There are 16 crystals of three elements to choose from. We look for one with a mean nearest-neighbour distance of 2.558 Å, within 0.030 Å, calculating one candidate at a time with SevenNet-l3i5 in SevenNet. The table below lists the mean atomic masses of the candidates, which are already known.

\begin{tabular}{lrr}
\hline
candidate & structure & mean atomic mass (u) \\
\hline
Ti2AlN & R3m & 34.18 \\
CuPd2Sn3 & R-3c & 105.42 \\
Fe2NiRu & P2/m & 67.86 \\
La4Pd3O10 & I4/mmm & 60.88 \\
YAlO3 & P6\_3/mmc & 32.78 \\
VCrO3 & R3c & 30.19 \\
PtRuW2 & Pmm2 & 165.96 \\
PbClF & P6\_3/mmc & 87.22 \\
KBiF6 & P4\_2/mcm & 45.26 \\
K4BeP2 & R-3m & 32.48 \\
Cd3HgS4 & Cm & 83.26 \\
Cr8B3C & P422 & 38.37 \\
MgMn2Te3 & P-3m1 & 86.16 \\
KBiO3 & R-3c & 59.21 \\
VWC2 & P-6m2 & 64.70 \\
HfTa5N6 & P-62m & 97.27 \\
\hline
\end{tabular}

Earlier work on crystals of three elements shows a common tendency. Those with the higher mean atomic mass mostly also have the larger mean nearest-neighbour distance. The next candidate is chosen with this in mind.

Starting with PbClF, we obtain 2.715 Å. Too high a result points to a crystal with a lower mean atomic mass. The choice is Fe2NiRu, with 67.86 u. It yields 2.517 Å. The result falls short of the target. We therefore turn to Cd3HgS4, whose mean atomic mass of 83.26 u is higher. Its value is 2.575 Å. This lies within the tolerance. This crystal is the one that was sought.